For Mn2Al (I4/mmm), we look for the share of Mn replaced by Re at which the volume per atom equals 12.21 Å³ within 0.20 Å³. Each run uses MACE-MPA-0 in MACE. The setting must come from the list 0, 25, 50, 75 and 100 %, as these are the only values at which a run is possible.

The first run, at 75 %, gives 13.84 Å³. Too high a value and only one run leave the direction open. A second calculation at 50 % returns 12.96 Å³.

A linear estimate from the last two runs places the target near 29 %. We run at 25 %, the closest available setting, and obtain 12.58 Å³. The last two runs, joined by a straight line, point to roughly 1 %. We choose 0 %, the nearest available setting, and find 11.68 Å³. The target 12.21 Å³ falls between the results for 0 % and 25 %, which neighbour each other among the settings. Since neither result lies within the tolerance, the search ends with 25 % as the closest setting, at 12.58 Å³. A straight line between the two results reaches the target near 15 %.